I searched 9 films with (001) faces that contain oxygen for one with an ionisation energy of 7.237 eV, allowing 0.040 eV either way. The ionisation energy of each candidate came from a separate optB88-vdW calculation in CP2K 2026.2. The crystal structures themselves had been relaxed beforehand with a different method, PBEsol.

Here is the band gap of each candidate, taken from earlier calculations:

```
candidate      crystal structure                     film  band gap (eV)
TaAlO4(001)                    –   10 Å, O at the surface            3.1
Bi2O3(001)               P-42_1c                    8.3 Å            1.9
Li2CO3(001)                 C2/c                   11.2 Å            5.1
NbGaO4(001)                 C2/m                    6.3 Å            3.7
ScInO3(001)                 C2/m                   19.7 Å            2.8
TaAlSeO3(001)                  –  10 Å, Se at the surface            1.2
TaAlTeO3(001)                  –  10 Å, Te at the surface            0.2
Al2Si2O7(001)               C2/c                   13.2 Å            4.9
TiGeO4(001)               P2_1/c                    9.8 Å            2.0
```

The choice is guided by earlier results for films with (001) faces that contain oxygen: in those, a larger band gap mostly came with a higher ionisation energy.

I started with Bi2O3(001), which gives 6.659 eV.

The result is below the target. I therefore moved to a crystal with a larger band gap, namely ScInO3(001) (2.8 eV), which gives 6.792 eV.

That is too low, so the next candidate should have a larger band gap: NbGaO4(001), with a band gap of 3.7 eV. It gives 7.221 eV.

This crystal is the answer, since its result is within the tolerance of the target.